Which of 15 crystals of space group P-43m has a density of 4.9 g/cm³, within 0.2 g/cm³? We calculate the density with PBEsol in VASP 6.6.1, one candidate at a time. Here is the mean atomic mass of each candidate. These values are already known.

```
candidate    mean atomic mass (u)
AlP3N4                      21.99
Al3BN4                      18.47
NaLiZn3Te4                  81.83
Li4MgZn3As4                 45.66
SiGe4Sn3                    84.34
NbCu3Te4                    99.24
RbK3Na4S4                   35.25
Cd4SO3                      66.21
InB3N4                      25.41
B4Sb3As                     60.43
VCu3Se4                     69.68
Nb4Fe4Sb3As                 86.27
Ti4PdPt3Si4                 82.96
Na7LiSe4                    40.31
Ge3C5                       34.74
```

Earlier results for crystals of space group P-43m show that those with a higher mean atomic mass mostly have a higher density. We use this to guide the choice.

We begin with RbK3Na4S4 and get 2.0 g/cm³.

This is too low, so we go to a crystal with a higher mean atomic mass. That is NaLiZn3Te4, with 81.83 u. Its result is 5.0 g/cm³.

This is the crystal we were looking for.